**Control of density in CsBrF (I4/mmm) by biaxial strain in the (001) plane**

At which biaxial strain in the (001) plane does the density of CsBrF (I4/mmm) reach 4.41 g/cm³, within 0.01 g/cm³? This is answered by calculations with PET-OMAD-S in UPET. The admissible settings are -1.5, -0.75, 0, +0.75 and +1.5 %, and no values between them are computed.

At 0 %, the starting point, the result is 4.30 g/cm³.

The current value is too low, and stretching a crystal usually lowers its density. Accordingly, −1.5 % is chosen next. It gives 4.41 g/cm³. This agrees with the target of 4.41 g/cm³ to within the tolerance, which ends the search after two runs.